### A search of crystals of space group P-3m1 for a prescribed density

The question is which of 12 crystals of space group P-3m1 has a density of 4.69 g/cm³, within 0.20 g/cm³. The density is calculated for one candidate at a time with PBEsol in GPAW 26.7.0. Known values of the mean atomic mass for the candidates are as follows.

```
candidate  mean atomic mass (u)
Cd3Pd2                      110
NiPtS2                       79
VCrSb2                       87
LiCrS2                       31
CrFeAs2                      64
Mg2ZnO3                      27
CrMoC2                       43
SrMn2As2                     69
Mg3Bi2                       98
TaAl                        104
Zr7WN8                       58
TiGeO4                       31
```

Among crystals of space group P-3m1, a higher mean atomic mass has mostly gone with a higher density in earlier results, and the choice is made accordingly. The search begins with VCrSb2. Its density is 7.39 g/cm³. Being above the target, the result points to a crystal with a lower mean atomic mass. For Zr7WN8, with 58 u, the calculation gives 8.19 g/cm³. Against the expected tendency, Zr7WN8 lies further from the target than the previous candidate. The mean atomic mass is thus not the only factor, and the search goes on. Since the value is too high, the search moves to a lower mean atomic mass and takes Mg2ZnO3 (27 u), which yields 4.72 g/cm³. The crystal sought has thereby been found, after three runs in total.